**Which of the crystals of two elements has the wanted density**

Task: pick out, from 12 crystals of two elements, one with a density of 11.2 g/cm³ (within 0.5 g/cm³). The density comes from vdW-DF-C09 runs in SIESTA, one crystal per run.

The known values of mean atomic mass for the candidates are as follows.

| candidate | mean atomic mass (u) |
|---|---|
| Mg2Si (antifluorite) | 25.6 |
| RhRe (P4/mmm) | 144.6 |
| MgSe (NiAs type) | 51.6 |
| ZnO (zinc blende) | 40.7 |
| Sb2Te3 (R-3m) | 125.3 |
| Mg2Sn (antifluorite) | 55.8 |
| Pd3Sn (Cu3Au type) | 109.5 |
| TiSi (rock salt) | 38.0 |
| TaRu3 (Cu3Au type) | 121.0 |
| TaTe4 (P4/mcc) | 138.3 |
| CaSe (rock salt) | 59.5 |
| ScIr3 (Cu3Au type) | 155.4 |

Earlier results for crystals of two elements show a pattern. Those with a higher mean atomic mass mostly have a higher density. This guides our choice.

First up is MgSe, with a result of 4.1 g/cm³. The result is below the target. We move to Pd3Sn, with a higher mean atomic mass of 109.5 u. Its result is 11.4 g/cm³. The search ends here. This crystal is the one.